# Finding the biaxial strain in the (110) plane at which TiCu (P4/nmm) reaches a set maximum zone-centre phonon frequency without LO shift

Search over biaxial strain in the (110) plane for TiCu (P4/nmm). Target maximum zone-centre phonon frequency without LO shift: 331 cm⁻¹ within 2 cm⁻¹. Each run is an r2SCAN calculation in the unnamed code. The choice is limited to -3, -1.5, 0, +1.5 and +3 %. Runs at other settings are not possible.

At +3 %, the first calculation gives 294 cm⁻¹. An extreme setting was used for the first run. The value it gave was too low. The search can only move one way from there. 0 % came next. It gave 313 cm⁻¹.

By a straight line through the last two results, the target lies near -2.8 %. -3 % is the closest setting available. It yields 332 cm⁻¹. The target was 331 cm⁻¹. This result is within the tolerance. No further runs are needed.